Which of 8 crystals of space group P6_3/mmc that contain tellurium comes to a volume per atom of 27.946 Å³, within 0.400 Å³, was determined through successive r2SCAN calculations in the unnamed plane-wave code, one candidate per run. Each candidate's mean atomic mass, which is known in advance, appears in the following table.

```
candidate  mean atomic mass (u)
RbGaTe2                  102.60
GaInTe3                  113.47
Cs2Te                    131.14
RbBiTe2                  137.41
NaLiTe2                   71.28
RbAuTe2                  134.41
Na2Te                     57.86
RbYTe2                   107.39
```

Among crystals of space group P6_3/mmc that contain tellurium, a higher mean atomic mass has in earlier results mostly gone with a larger volume per atom, which served as a guide in choosing the next candidate.

The search begins with Cs2Te, which gives 48.920 Å³.

As the value is above the target, Na2Te is chosen next for its lower mean atomic mass of 57.86 u, and it gives 27.754 Å³.

Its result meets the target of 27.946 Å³ within the tolerance, which identifies it as the crystal sought.